## Finding a crystal with a target basal-plane lattice thermal conductivity at 300 K among crystals of space group R3m

Candidate by candidate, PET-MAD-S 1.6 calculations in UPET test 11 crystals of space group R3m for a basal-plane lattice thermal conductivity at 300 K within 1.00 W/(m K) of 22.85 W/(m K).

The table below shows the Debye temperature of every candidate, taken from earlier calculations.

```
candidate,elastic Debye temperature (K)
Al2GaIn2Sb5,226.11
Al2GaIn2N5,552.82
Al7Sb6As,282.80
InAlSb2,222.24
Ge2SnN4,642.17
In5SbAsP3,246.87
Al5Sb3P2,334.80
Al3GaInSb5,243.61
GeTe,218.59
Zn5Cd2Se7,240.94
Ga7Sb6As,258.12
```

For crystals of space group R3m, earlier results link the two properties: where the Debye temperature is higher, the basal-plane lattice thermal conductivity at 300 K is mostly higher too. That pattern steers the search. First up is Al7Sb6As, yielding 30.68 W/(m K). That is too high, so we pick a crystal with a lower Debye temperature: Al2GaIn2Sb5, with 226.11 K. It gives 15.90 W/(m K). The last two results, joined by a straight line, suggest a Debye temperature of about 252.77 K. Among those left, Ga7Sb6As (258.12 K) fits best. Its result is 23.51 W/(m K). With that, the search finds its crystal and ends.